# Adjusting the share of Sb replaced by As to obtain a chosen transverse speed of sound for Ga2SbP (P-4m2)

Using the unnamed code with PBE, runs at several settings were made to find the share of Sb replaced by As at which the transverse speed of sound of Ga2SbP (P-4m2) is 3.03 km/s, within 0.02 km/s. Only the settings 0, 33.3, 66.7 and 100 % were available for the runs.

The first run, at 100 %, gives 3.16 km/s. Run one used an end setting and came out too high. That leaves settings on one side only. Next is 33.3 %, which gives 2.89 km/s. According to a straight line through the last two points, the target lies at about 68 %. The nearest setting that can be used is 66.7 %, which gives 3.02 km/s. Since this result lies within the tolerance, the search was complete after three runs.